**Finding a crystal with a set shear modulus among crystals of space group P4/mmm that contain nitrogen**

Using PET-MAD-S 1.6 in UPET 0.3.1, I calculate the shear modulus of one candidate at a time, looking among 11 crystals of space group P4/mmm that contain nitrogen for a value of 135.48 GPa within 3.00 GPa. Earlier calculations supply the following formation energies for the candidates.

| candidate | formation energy (eV/atom) |
|---|---|
| ScBN2 | -0.10 |
| Sc2AlN3 | -1.85 |
| Sc5InN6 | -1.84 |
| KWN2F | -1.02 |
| LuYN2 | -2.05 |
| ZrTiN2 | -1.91 |
| RbWN2F | -0.94 |
| CsWN2F | -0.78 |
| Li5GaTeN2 | -0.58 |
| YSc2N3 | -2.08 |
| GaBiN2 | 0.67 |

Guide for the choice: in earlier results for crystals of space group P4/mmm that contain nitrogen, crystals with a higher formation energy have mostly had a lower shear modulus.

I start with Li5GaTeN2, which gives 24.36 GPa.

That is too low, so I turn to a crystal with a lower formation energy: YSc2N3, at -2.08 eV/atom. It gives 142.79 GPa.

Drawing a straight line through the last two points, I expect the target at a formation energy of roughly -1.99 eV/atom. I pick LuYN2 (-2.05 eV/atom) and get 135.59 GPa.

That puts it within the tolerance of the target, so this is the crystal sought, found after three runs.